For Zn3TlAs2P (P-6m2), the question is what biaxial strain in the (0001) plane gives a volume per atom of 20.784 Å³, within 0.020 Å³. Runs at different settings were calculated in Quantum ESPRESSO with PBEsol. No settings other than -1, -0.5, 0, +0.5 and +1 % can be used in the calculations.

Starting at 0 %, the calculated value is 21.077 Å³. The current result is too high. From physics it is known that stretching a crystal usually gives it more volume. Following this, the next run used -0.5 % and gave 20.923 Å³.

The last two results suggest, using a straight line, that the target lies at about -0.95 %. The run at -1 %, the nearest available setting, gives 20.777 Å³. This result is close enough to the target of 20.784 Å³, and the search stops after three runs.